This search looked for the biaxial strain in its plane that brought the film height of CrPSe4 (single layer) to 3.555 Å, within 0.010 Å, using PBEsol calculations in VASP 6.6.1. Only 0, +1.5, +3 and +6 % were available as settings for the runs.

The first calculation was done at 0 % and gave 3.810 Å. Because the first run had already used an extreme setting and its value was too high, the search could only move in one direction. The next run used +1.5 %, which gave 3.738 Å. The straight line through the two latest points met the target at about +5.3 %. At +6 %, the nearest available setting, the result was 3.558 Å. This met the target within the tolerance. In all, three runs were made.